**Finding the biaxial strain in the (001) plane at which MgAlInO4 (Imma) attains a chosen minimum direct gap**

Using r2SCAN in VASP, I searched for the biaxial strain in the (001) plane at which the calculated minimum direct gap of MgAlInO4 (Imma) equals 3.452 eV to within 0.010 eV. Calculations can be carried out only at the following settings: -2.25, -1.5, -0.75 and 0 %.

The initial calculation at −1.5 % resulted in 3.524 eV. The result is too high, but one point cannot show the direction of change, so I added a run at 0 %. This gave 3.382 eV. A straight line through the last two runs reaches the target at about −0.74 %. The nearest available setting is −0.75 %, which gave 3.451 eV. This lies within the tolerance around the target of 3.452 eV, so I ended the search after three runs.